# Which of the crystals of space group P4/m had the wanted band gap

Among 9 crystals of space group P4/m, one was sought with a band gap of 1.87 eV, within 0.10 eV. The PBE calculations, run in SIESTA, took one candidate at a time. The table below shows the volume per atom for every candidate, taken from earlier calculations.

| candidate | volume per atom (Å³) |
|---|---|
| Sr4ZrHf3O12 | 14.016 |
| Na2TaNbO6 | 12.285 |
| TaNbAg2O6 | 12.531 |
| Li2SnPbI6 | 44.842 |
| Sr4Zr3HfO12 | 14.131 |
| Tl2SnPbI6 | 46.484 |
| Na2SnPbI6 | 45.584 |
| Li2TaNbO6 | 11.539 |
| Li5LaSi4 | 17.718 |

Previous calculations on crystals of space group P4/m had shown a tendency for the band gap to be smaller when the volume per atom was larger. That tendency guided which candidate came next.

Li5LaSi4 was calculated first. Its band gap came to 0.00 eV. The value was too low, pointing to a smaller volume per atom. The next candidate, Li2TaNbO6 with 11.539 Å³, gave 1.91 eV. This crystal met the target, and the search ended there.